## The minimum direct gap of crystals of space group P-4m2 and a search for a chosen value

Here we search 10 crystals of space group P-4m2 for one whose minimum direct gap comes to 1.80 eV within 0.08 eV. Calculations with HSE06@PBE in GPAW 26.7.0 are run for one candidate at a time. Before these calculations, the structures had been relaxed with another method, PBE+D3(BJ). The mean atomic mass is already known for every candidate and is listed in the table below.

```
candidate	mean atomic mass (u)
MgHgCl4	61.1
CdHgCl4	75.8
ZnHgCl4	68.0
ZnHgI4	128.9
HgIBr	135.8
ZrSO	46.4
HgIF	115.5
CdCl2	61.1
CdHgI4	136.8
HgICl	121.0
```

Among crystals of space group P-4m2, earlier results show that the minimum direct gap is mostly smaller when the mean atomic mass is higher. This guided which candidate we tried.

Our first choice is ZnHgCl4, with a calculated minimum direct gap of 3.57 eV. The result is above the target. Following the rule of thumb, we turn to a higher mean atomic mass and try HgIBr (135.8 u), which gives 1.77 eV. With this result the crystal meets the requirement, and the search stops.